For TiN (rock salt) I look for the thickness of a film with (001) faces at which the mean nearest-neighbour distance comes to 2.075 Å, within 0.001 Å, using PET-OMAD-S calculations in UPET. My calculations are limited to the following settings: 6.3, 10.5, 14.7 and 18.9 Å.

To start, I take 10.5 Å and get 2.063 Å.

So far the result is too low, but one point alone does not show the direction. At 18.9 Å I obtain 2.075 Å. This is close enough to the target of 2.075 Å, and the search ends after two runs.